### Hunting for a particular work function among films with (010) faces

Among 13 films with (010) faces, is there one whose work function comes to 5.033 eV, within 0.080 eV? The work function of each candidate is worked out in turn, using LDA in VASP 6.6.1.

Earlier calculations already give the mean nearest-neighbour distance of each candidate, as the table below shows.

| candidate | crystal structure | film | mean nearest-neighbour distance (Å) |
|---|---|---|---|
| Li2CuO2(010) | Immm | 7.2 Å | 1.873 |
| TaWSi(010) | – | 9 Å, Ta at the surface | 2.525 |
| LiMg2Sn(010) | Cm | 8.1 Å | 2.869 |
| MnNiP(010) | Pnma | 5.2 Å | 2.215 |
| NiGe(010) | Pnma | 6.9 Å | 2.299 |
| IrWO4(010) | Cmmm | 6.6 Å | 1.956 |
| VRuO4(010) | Cmmm | 6.6 Å | 1.822 |
| Nb2AsP(010) | Imm2 | 6.8 Å | 2.483 |
| Ti2Si3Ge(010) | – | 8 Å, Ge at the surface | 2.492 |
| Ti3AlCu2(010) | Pmmn | 12.5 Å | 2.543 |
| TiSi(010) | – | 10 Å, Ti at the surface | 2.601 |
| ZrTiSi4(010) | Pmmn | 7.2 Å | 2.471 |
| TiVCo2Si2(010) | P2_1/m | 3.6 Å | 2.268 |

Earlier results for films with (010) faces show that those with a larger mean nearest-neighbour distance mostly have a smaller work function, which helps to guide the choice.

The search opens with ZrTiSi4(010), and the result is 4.611 eV.

Since the value is below the target, a crystal with a smaller mean nearest-neighbour distance comes next. NiGe(010), whose mean nearest-neighbour distance is 2.299 Å, yields 4.899 eV.

A straight line through the last two results puts the target at a mean nearest-neighbour distance of about 2.219 Å. The nearest of the remaining candidates is MnNiP(010), at 2.215 Å, and it gives 5.017 eV.

That settles it: this is the crystal that meets the target of 5.033 eV.